Target volume per atom for SiGe5N8 (Pm): search over biaxial strain in the (001) plane

For SiGe5N8 (Pm), we look for the biaxial strain in the (001) plane at which the volume per atom equals 12.459 Å³ to within 0.020 Å³. Each run uses PET-OMAD-S in UPET. Only the settings 0, +1, +2 and +3 % can be computed, and the search is restricted to them.

A first run at +1 % yields 12.178 Å³.

The current result is too low, and stretching a crystal usually gives it more volume. The search accordingly continues with +3 % and obtains 12.456 Å³.

This is within the tolerance, so the search stops here.